For a set of 12 films with (111) faces, the task is to find one with a surface energy of 0.569 J/m², within 0.070 J/m². Candidates are calculated one by one with PBEsol in VASP. For each candidate, the mean nearest-neighbour distance was already available from earlier calculations:

| candidate | crystal structure | film | mean nearest-neighbour distance (Å) |
|---|---|---|---|
| Mg2Si(111) | antifluorite | 11.0 Å | 2.701 |
| Co(111) | fcc | 6.0 Å | 2.424 |
| CoSi2(111) | fluorite | 12.3 Å | 2.281 |
| Al2Cu(111) | antifluorite | 16.5 Å | 2.468 |
| Cu(111) | fcc | 16.5 Å | 2.511 |
| Te(111) | Pm-3m | 7.3 Å | 3.000 |
| FeNi3(111) | Cu3Au type | 8.1 Å | 2.413 |
| Ni3Si(111) | Cu3Au type | 4.0 Å | 2.391 |
| Be2B(111) | antifluorite | 10.6 Å | 1.942 |
| CaCd3(111) | Cu3Au type | 13.2 Å | 3.127 |
| TaCo3(111) | Cu3Au type | 8.3 Å | 2.473 |
| LaB6(111) | Pm-3m | 7.2 Å | 1.827 |

The next candidate was chosen using a trend from earlier results for films with (111) faces: a larger mean nearest-neighbour distance mostly goes with a lower surface energy. LaB6(111) is calculated first, with a result of 1.830 J/m². This is too high, so a crystal with a larger mean nearest-neighbour distance is next: Co(111), whose mean nearest-neighbour distance is 2.424 Å. It gives 2.517 J/m². The result of Co(111) goes against the rule of thumb and lies further from the target, so the mean nearest-neighbour distance does not explain everything. The search continues. Since the value is too high, the next candidate is Te(111), with a larger mean nearest-neighbour distance of 3.000 Å. Its result is 0.645 J/m². From a straight line through the last two results, the target should lie at a mean nearest-neighbour distance of about 3.023 Å. CaCd3(111), at 3.127 Å, is the nearest of those left and gives 0.563 J/m². This crystal meets the target within the tolerance, which ended the search after four runs.